## Search over biaxial strain in the (0001) plane for a target in-plane stress in Cd2TeSe (R3m)

We have been determining, by calculation with PBE+D3(BJ) in CP2K, which biaxial strain in the (0001) plane gives Cd2TeSe (R3m) an in-plane stress of 1.4 GPa to within 0.1 GPa. Our runs are restricted to -2, -1, +1 and +2 %, which means any answer must come from among these points.

The first run, at +1 %, gave 0.7 GPa. Since more stretching needs more tensile stress, and the value found so far was too low, the search shifted to +2 %, where the result was 1.4 GPa. Since this is within the tolerance, the search was complete.